This section identifies which of 13 crystals of four elements reaches a maximum zone-centre phonon frequency without LO shift of 430 cm⁻¹ to within 20 cm⁻¹. Each candidate is calculated in turn with PET-OMat-S in UPET. The candidates and their known mean atomic mass are as follows.

```
candidate    structure  mean atomic mass (u)
IrRuSiGe          P4mm                    99
Mn2In2N3Cl3      P-6m2                    49
Cu3Ag3GeSn        Pmm2                    88
V8Al2C3N3         P3m1                    34
Zr3HfTi2N6          Cm                    53
PrMnSO2         P4/mmm                    52
AlGa2Sb2N         Imm2                    71
Al2Ga2PN3           Pm                    33
CoPtIr2Si4          Pm                    94
Al2In3AsP4         R3m                    60
Ti2Pt2Si3Ge         Pm                    80
ZrCo6SiGe5       P-6m2                    64
Li2ScInI6        Fm-3m                    94
```

Earlier results for crystals of four elements show that those with a higher mean atomic mass mostly have a lower maximum zone-centre phonon frequency without LO shift. This guides the choice of candidates.

The first candidate is Al2Ga2PN3, with a calculated maximum zone-centre phonon frequency without LO shift of 718 cm⁻¹. Since the result exceeds the target, the next candidate has a higher mean atomic mass. This is AlGa2Sb2N (71 u), which gives 727 cm⁻¹. The value for AlGa2Sb2N lies further from the target than expected from the mean atomic mass. This shows that the mean atomic mass is not all that counts. The search proceeds. Being above the target, the result calls for a higher mean atomic mass. The next candidate, IrRuSiGe at 99 u, gives 393 cm⁻¹. To raise the result, we select CoPtIr2Si4, with a lower mean atomic mass of 94 u. Its value is 449 cm⁻¹. This matches the target of 430 cm⁻¹, so the search ends with this crystal.